The task was to find, by calculation with HSE06+D3 in VASP, the pressure at which O (C2/m) has a maximum zone-centre phonon frequency without LO shift of 1745.32 cm⁻¹ within 1.00 cm⁻¹. I should say that runs are possible at 0, 1.5, 3, 4.5 and 6 GPa and at nothing in between.

The first run, at 0 GPa, gave 1732.64 cm⁻¹. The first run was at one end of the available settings, and its result came out too low. That leaves only the settings on one side, so the next run used 1.5 GPa, which gives 1740.07 cm⁻¹. A linear estimate from the last two runs gives about 2.6 GPa. The next run was therefore at 3 GPa, the nearest available setting, with a result of 1745.59 cm⁻¹. That meets the target within the tolerance, so there was no need to go further. In all, the search used three runs.